Among 13 crystals of space group P-43m, we search for one whose band gap equals 1.9 eV to within 0.1 eV. Each candidate is calculated in turn with PBEsol+D3(BJ) in GPAW 26.7.0. Earlier calculations provide the volume per atom for all of the candidates, summarised in the table that follows.

\begin{tabular}{lr}
\hline
candidate & volume per atom (Å³) \\
\hline
Cd3HgTe4 & 32.795 \\
GaAl3N4 & 10.699 \\
Hg4TeSe3 & 29.366 \\
ZnCd3Se4 & 25.663 \\
Hg4SeS3 & 25.678 \\
Zn4SeS3 & 19.413 \\
AlB3N4 & 6.889 \\
Na5Li3O4 & 11.608 \\
Al3GaP4 & 20.079 \\
Ga4As3P & 21.799 \\
GaIn3N4 & 14.206 \\
B4AsN3 & 7.557 \\
AlGa3P4 & 20.113 \\
\hline
\end{tabular}

Earlier results give a useful pointer here: among crystals of space group P-43m, those with a larger volume per atom tend, in most cases, to have a smaller band gap.

We begin with ZnCd3Se4, for which the calculation gives 0.7 eV. Being below the target, this result leads us to Zn4SeS3, which has a smaller volume per atom of 19.413 Å³. The calculation returns 1.9 eV. Since this result falls within the tolerance, this is the crystal that was sought, found after two runs.